Tuning the Poisson's ratio of GaAlP2 (P3m1) by strain along [0001] under uniaxial stress

Runs with PBEsol in Quantum ESPRESSO 7.5 are used to pin down the strain along [0001] under uniaxial stress at which the Poisson's ratio of GaAlP2 (P3m1) equals 0.261, to within 0.001. We can run at -2, -1, 0, +1 and +2 % and at no other settings.

First run at 0 %: 0.265. As the value is too high and a single run gives no direction, the next run is at +2 %. It comes out at 0.252. A straight line through the last two runs reaches the target at about +0.6 %. The nearest setting available is +1 %, which gives 0.258. Closing this one unmatched. +1 % is the closest result (0.258), but like its neighbour it sits outside the tolerance. Since 0.261 lies between the results for 0 % and +1 %, a straight-line estimate puts it at about +0.6 %.